Let's find which of 14 crystals of four elements reaches a band gap of 2.3 eV, within 0.1 eV. The band gap of each candidate comes from HSE06@PBE in GPAW 26.7.0, one at a time. One thing to keep in mind: the structures were relaxed beforehand with a different method, r2SCAN+D3(BJ).

For each candidate the mean atomic mass is already available, as listed below.

```
candidate,structure,mean atomic mass (u)
Ga8Te4Se3S,P3m1,83.6
WMo3Se7S,Cm,88.0
Bi5SbTe7Se2,P3m1,147.9
W3MoSe4S4,Pm,91.0
ZrHf2Te2S4,C2/m,92.4
GaBi5Te5Se4,P3m1,137.9
Li2MgCdF6,P4/mmm,26.5
Bi2Sb2Te5Se,R3m,137.8
Bi2S2ICl,Pmn2_1,107.4
K2CdCl2F2,P4/mmm,42.8
In4TeSeS2,Cm,91.2
W3MoTe4S4,Pm,107.2
W2MoSe2S4,Cm,83.3
Hg3Bi2S2Cl8,C2/m,91.2
```

Among crystals of four elements, a higher mean atomic mass has mostly gone with a smaller band gap in earlier results, so we can use the mean atomic mass as a guide. For the first run we take Ga8Te4Se3S and get 0.8 eV. Since that's too low, we look for a lower mean atomic mass. For K2CdCl2F2 the mean atomic mass is 42.8 u, and the result is 4.9 eV. Since that's too high, we look for a higher mean atomic mass. For W2MoSe2S4 the mean atomic mass is 83.3 u, and the result is 1.4 eV. Think of it as an interval on the number line, from 42.8 u to 83.3 u. That's where the mean atomic mass ought to be, given the results and the rule behind the search. Every untried candidate lies outside it. The nearest point we actually reached is W2MoSe2S4, at 1.4 eV, so the search ends there.